The question for SiGe (Amm2) is at which biaxial strain in the (100) plane its volume per atom reaches 21.812 Å³, within 0.060 Å³. We answer it with PET-MAD-S 1.6 calculations in UPET. It is worth keeping in mind that the runs are limited to a fixed set of settings, namely -1.2, 0, +1.2 and +2.4 %.

We start at 0 % and obtain 21.390 Å³.

As stretching a crystal usually gives it more volume, and the present value is too low, the search moves towards +2.4 %. With this setting we obtain 22.166 Å³.

From a straight line through the two latest points, the target should lie near +1.3 %. The closest setting available, +1.2 %, yields 21.774 Å³.

This agrees with the target within the tolerance, which concludes the search.